## Which share of B replaced by C gives YB2 (P6/mmm) the lattice parameter c we want

The question is at which share of B replaced by C the lattice parameter c of YB2 (P6/mmm) reaches 3.853 Å, within 0.002 Å. I answered it with PBE calculations in GPAW 26.7.0. The runs are limited to 0, 6.25, 12.5 and 25 %.

Starting at 6.25 %, I got 3.859 Å. That is too high. One run doesn't show which way to go, so I made a second one at 12.5 %. It gives 3.872 Å. Wrong direction. At 0 %, on the other side, the result is 3.849 Å. The target of 3.853 Å lies between the results for 0 % and 6.25 %. These two are neighbouring settings. Neither result is within the tolerance. The closer one is 0 %, with 3.849 Å. A straight line between the two results would reach the target at about 2.5 %.